We want to know at which biaxial strain in the (001) plane the volume per atom of Sc2TaNbO8 (Pnc2) comes to 11.76 Å³, give or take 0.02 Å³. The calculations were done with PBEsol in VASP. I should say that runs are possible at -1.2, 0, +1.2 and +2.4 % and at nothing in between.

The first setting tried was 0 %, and it gave 11.45 Å³. Up to now the value is too low. It is known that stretching a crystal usually gives it more volume. Following that, the search moves on to +1.2 %, where the result is 11.61 Å³. A straight line through the last two runs reaches the target at about +2.3 %. The nearest setting available is +2.4 %, which gave 11.77 Å³. This result is close enough to 11.76 Å³, so no further runs are needed. The search took three runs in total.